Using PBE+D3(BJ) in VASP, runs at several settings of strain along [1-100] under uniaxial stress are made until the transverse strain of ReSnS4 (P-6m2) lies within 0.10 % of 0.96 %. Runs can be done only at -3, -1.5, +1.5 and +3 %.

To begin, +1.5 % is tried, giving -0.50 %. The value so far is too low. Since a crystal that is stretched in one direction usually shrinks across it, the next setting is -1.5 %, which gives 0.52 %. Next comes -3 %, the available setting nearest to -2.8 %, where a straight line through the last two runs reaches the target. It gives 0.95 %. Since this lies within the tolerance of the target value, no further runs are needed.